# Determination of the biaxial strain in the (001) plane that yields a prescribed maximum zone-centre phonon frequency without LO shift in ScN (rock salt)

The aim is a maximum zone-centre phonon frequency without LO shift of 336 cm⁻¹ for ScN (rock salt), with a tolerance of 5 cm⁻¹. The required biaxial strain in the (001) plane is located by a series of PBEsol calculations in VASP. The settings considered here are restricted to -3, -2, -1 and 0 %.

Starting at 0 %, the calculation gives 305 cm⁻¹.

The first calculation used the setting at one end of the range and gave a value below the target. The search was accordingly restricted to the remaining side, where −1 % yielded 336 cm⁻¹.

This lies within the tolerance, and the search was concluded after two runs.